The goal is a density of 4.274 g/cm³ for ZnS (R3m), within 0.004 g/cm³. We change the strain along [1-100] under uniaxial stress and calculate the density with LDA, using SIESTA 5.4.2. You can run the calculation at -4.5, -3, -1.5 and 0 %, but at no other setting.

The search starts at 0 %, with a result of 4.248 g/cm³.

With -3 % we get 4.301 g/cm³. We chose this setting because the last value was too low and stretching a crystal usually lowers its density.

A straight line through the last two runs reaches the target at about -1.5 %. The nearest available setting is -1.5 %. It gives 4.274 g/cm³.

We are close enough to 4.274 g/cm³ now, so we stop. In total we made three runs.